**Finding the biaxial strain in the (001) plane that gives MgSiN2 (I-42d) a chosen mean nearest-neighbour distance**

For MgSiN2 (I-42d), the aim is a mean nearest-neighbour distance of 1.8482 Å, within 0.0010 Å. The biaxial strain in the (001) plane is varied, and each setting is calculated with LAK in VASP 6.6.1. The accessible settings are limited to -2.4, -1.2, 0, +1.2 and +2.4 %.

The first setting tried is 0 %. It gives 1.8376 Å. So far the value is too low. The relevant fact is that stretching a crystal usually moves its atoms apart. Accordingly, +2.4 % is tried next. Its result is 1.8478 Å. This result is within the tolerance. No further run is needed.